For CsKIBr (P4mm), the volume per atom should come to 47.9 Å³, within 0.1 Å³. Calculations with PBEsol in CP2K 2026.2 determine the biaxial strain in the (100) plane needed. Calculations are available only at the following settings: -2, -1, 0, +1 and +2 %.

A first calculation at 0 % yields 47.5 Å³. The value so far is too low. Since stretching a crystal usually gives it more volume, the next run moves to +2 %, which gives 48.6 Å³. A straight line through the last two runs reaches the target at about +0.7 %. The nearest available setting is +1 %, which gives 48.1 Å³. Neither 0 % nor +1 % gives a result within the tolerance, although the target of 47.9 Å³ falls between them and no setting lies in between. Of the two, +1 % comes closer, with 48.1 Å³. A straight line through both results meets the target at roughly +0.7 %.